**Finding the biaxial strain in its plane that gives CrI3 (single layer) a chosen ionisation energy**

Task: find the biaxial strain in its plane at which CrI3 (single layer) has an ionisation energy of 5.668 eV, give or take 0.007 eV. Each run uses PBEsol in Quantum ESPRESSO. We can only run the calculations at 0, +0.75, +1.5 and +3 %.

The first run is at 0 %. It gives 5.646 eV.

The first setting was the outermost one available. Its value was too low. So the remaining choices all lie on one side. We try +0.75 % next and obtain 5.683 eV.

Settings 0 % and +0.75 % sit next to each other. Their results lie either side of 5.668 eV. Neither falls within the tolerance. The best available is +0.75 %, at 5.683 eV. Drawing a line between the two results gives about +0.45 %.